This section locates, by PET-OMat-S+D3(BJ) calculations in UPET, the biaxial strain in the (0001) plane for which the in-plane stress of W2Mo2Se5S3 (P3m1) equals -3.53 GPa within 0.40 GPa. Calculations are available only at -1.5, -0.75, +0.75 and +1.5 %.

The first run, at +1.5 %, gives 3.44 GPa. It is known that more stretching needs more tensile stress. As the result was too high, the search moved to +0.75 % and obtained 1.76 GPa.

A straight line through the last two runs reaches the target at about -1.61 %. The nearest available setting, -1.5 %, gives -3.65 GPa. The target of -3.53 GPa is thus met within the tolerance, and the search stops here.